### Progress report: strain along [001] under uniaxial stress and the transverse strain of MgSiN2 (I-42d)

My target is a transverse strain of 0.21 % for MgSiN2 (I-42d), with a tolerance of 0.04 %. I vary the strain along [001] under uniaxial stress and calculate each setting with MACE-MPA-0+D3(BJ) in MACE. I can only run calculations at the following settings: -1, -0.5, +0.5 and +1 %.

I started at -1 %, which gives 0.39 %.

The value so far was too high. Since a crystal that is stretched in one direction usually shrinks across it, I moved to +0.5 %, on the side this points to, and obtained -0.18 %.

Drawing a straight line through the last two results, I estimate the target at roughly -0.53 %. I ran the closest available setting, -0.5 %, and got 0.20 %.

This meets the target within the tolerance, so I concluded the search after three runs.